**In search of the right biaxial strain in the (0001) plane: the density of WP (WC type)**

At which biaxial strain in the (0001) plane does the density of WP (WC type) come to 12.18 g/cm³, within 0.05 g/cm³? I tried to answer this with WC calculations in Quantum ESPRESSO. The settings available to me were limited to -3, -1.5, 0, +1.5 and +3 %.

The first calculation, at 0 %, comes out at 12.41 g/cm³. So far the value was too high. It is well established that stretching a crystal usually lowers its density, so the next setting to try was +1.5 %, and it gave 12.17 g/cm³. That result lies within the tolerance, so two runs were all it took. Between the runs, an interpolation puts the exact value of 12.18 g/cm³ at roughly +1.44 %.